The task is to find the biaxial strain in the (001) plane at which Ba2SrSn3O9 (P4/mmm) has a density of 7.20 g/cm³, within 0.03 g/cm³. I use PBEsol calculations in VASP 6.6.1 for it. The available runs cover -3, -1.5, 0, +1.5 and +3 %, with nothing in between.

I start at 0 % and get 6.90 g/cm³. At this point the result is too low, and stretching a crystal usually lowers its density. That points to -3 %, and the run there gives 7.20 g/cm³. That result is close enough to 7.20 g/cm³, and the search ends after two runs.